# Search of crystals that contain platinum for a wanted Fermi velocity

For 11 crystals that contain platinum, the aim was to find one with a Fermi velocity of 3.098 ×10⁵ m/s, within 0.100 ×10⁵ m/s. The Fermi velocity was obtained one candidate at a time, with PBEsol in Quantum ESPRESSO. Listed below is the volume per atom of each candidate, taken from earlier calculations.

<table>
<tr><th>candidate</th><th>structure</th><th>volume per atom (Å³)</th></tr>
<tr><td>PtIrWMo</td><td>Pmmm</td><td>14.8</td></tr>
<tr><td>FeNi2Pt</td><td>P2/m</td><td>12.0</td></tr>
<tr><td>AlAgPtRh</td><td>Pmmm</td><td>14.6</td></tr>
<tr><td>CoPd2Pt</td><td>P2/m</td><td>13.8</td></tr>
<tr><td>CoNiPtRu</td><td>Pmmm</td><td>12.4</td></tr>
<tr><td>FePt</td><td>R-3m</td><td>13.5</td></tr>
<tr><td>NiPdPt</td><td>P3m1</td><td>13.5</td></tr>
<tr><td>CrPtTe2</td><td>P-3m1</td><td>21.1</td></tr>
<tr><td>MnGaPt2</td><td>Heusler</td><td>14.4</td></tr>
<tr><td>MnPt</td><td>CsCl type</td><td>14.5</td></tr>
<tr><td>MnPt2Sb</td><td>Heusler</td><td>16.5</td></tr>
</table>

Earlier results for crystals that contain platinum show that those with a larger volume per atom mostly have a higher Fermi velocity, and this was used to guide the choice of candidates. The search was started with MnGaPt2, which gave 6.113 ×10⁵ m/s. Too high a result was obtained, and the next candidate, FeNi2Pt, was picked for its smaller volume per atom of 12.0 Å³. Its result is 2.885 ×10⁵ m/s. From a straight line through the last two results, a volume per atom of about 12.2 Å³ would be needed. CoNiPtRu, with 12.4 Å³, is the closest of those left and gave 2.745 ×10⁵ m/s. Against the rule of thumb, CoNiPtRu took the result further from the target. Evidently the volume per atom is not the only thing that matters, and the search went on. To bring the result up, NiPdPt was taken next, as its volume per atom of 13.5 Å³ is larger. It gave 3.079 ×10⁵ m/s. This agrees with the target of 3.098 ×10⁵ m/s within the tolerance, and the search was concluded with this crystal. In total, four runs were made.